My aim was a crystal with a transverse speed of sound of 2.421 km/s, within 0.030 km/s, chosen from 10 crystals that contain tellurium. I calculated each candidate's transverse speed of sound in turn with PBE in GPAW 26.7.0. Here is the mean atomic mass of each candidate, known in advance:

```
candidate   structure  mean atomic mass (u)
ZrSiTe         P4/nmm                    82
MgCd2Te3        I-4m2                   105
Cd2HgTe3        I-4m2                   135
CdTe           P3_121                   120
GeTe        NiAs type                   100
MgHg2Te2Se       P3m1                   127
GeSnTeS            Cm                    88
Ge2SnTeSe2       P3m1                    92
Pb4Te3S         Pm-3m                   155
Zn4TeSe3        P-43m                    78
```

Earlier results offer a useful hint for crystals that contain tellurium. Those with a higher mean atomic mass mostly have a lower transverse speed of sound, so I chose with that in mind. First up is GeTe, with a transverse speed of sound of 2.193 km/s. Since the value is too low, I chose ZrSiTe, with a mean atomic mass of 82 u, which is lower. The result is 2.433 km/s. That value is what I was looking for, so the search ends with this crystal.